## CdSe (wurtzite): width of the top valence band controlled by pressure

The width of the top valence band of CdSe (wurtzite) is to be brought to 1.45 eV, within 0.01 eV, by varying the pressure. Each run is a PBE calculation in the unnamed plane-wave code. The accessible settings are limited to -2, -1, 0, 1.8, 4.2, 9, 18 and 30 GPa.

First run: 18 GPa, giving 2.35 eV. Since the value is too high and the direction is not yet known, the next run is at 30 GPa. It gives 3.06 eV. By a straight line through the last two points, the target lies at about 2.8 GPa. 1.8 GPa is nearest and gives 1.66 eV.

A straight line through the last two runs reaches the target at about -2.4 GPa. The nearest available setting is -2 GPa, which gives 1.42 eV. The runs at -2 GPa and 1.8 GPa bracket the target. A run at 0 GPa, between them, gives 1.56 eV. With the target between the results at -2 GPa and 0 GPa, the next setting is -1 GPa, giving 1.49 eV. The target 1.45 eV lies between the results of the neighbouring settings -2 GPa and -1 GPa, yet both miss the tolerance. Closest: -2 GPa, giving 1.42 eV. Linear interpolation puts the target at about -1.6 GPa.